# Finding the biaxial strain in the (100) plane at which In2AsP (Pm) reaches the wanted mean nearest-neighbour distance

My goal was a mean nearest-neighbour distance of 2.5843 Å for In2AsP (Pm), within 0.0006 Å, by adjusting the biaxial strain in the (100) plane. I did the calculations in VASP at the r2SCAN level. I can't choose the setting freely. The runs can be done at 0, +0.5, +1 and +1.5 % and at no other values.

My first run, at 0 %, gave 2.5797 Å. The last result was too low, and since stretching a crystal usually moves its atoms apart, +1 % was the sensible next setting. That run gave 2.5881 Å. A linear estimate from the two latest runs gives about +0.55 %. The nearest available setting is +0.5 %, and there the result was 2.5840 Å. Close enough to the target, so I stopped here.